The biaxial strain in the (0001) plane at which the band gap of MoSeS (R3m) comes to 0.628 eV, within 0.006 eV, is sought. Calculations were performed with LDA in FLEUR MaX-R8.1. Relaxation of the crystal structures had been carried out with PBE+D3(BJ) in advance. No settings other than -3, -2, -1 and 0 % were considered in the calculations.

At 0 %, the first run yields 0.613 eV.

The extreme setting used first gave too low a value. Consequently, only the settings on one side were left to be tried, and the run with -2 % followed, yielding 0.675 eV.

Since the target falls between the results at -2 % and 0 %, the next run is made at -1 %, between the two. It yields 0.641 eV.

Between the neighbouring settings -1 % and 0 % the result passes through the target 0.628 eV, but neither setting gives a value within the tolerance. A straight line through the two results meets the target at about -0.5 %. The closer setting is -1 %, with 0.641 eV.